The share of Ge replaced by Si at which Ge2AsP (single layer) attains a chosen ionisation energy

We next determine the share of Ge replaced by Si that gives Ge2AsP (single layer) an ionisation energy of 5.588 eV, within 0.008 eV, through a series of PBE calculations in VASP. Runs are available at 0, 16.7, 50 and 83.3 % and at no other settings.

The first run, at 16.7 %, gives 5.444 eV. The result is below the target, but from one run the direction to take is unclear. A run at 83.3 % gives 5.593 eV.

This is within the tolerance of the target value, so the search ends here after two runs. An interpolation between the runs places a value of exactly 5.588 eV at roughly 81.1 %.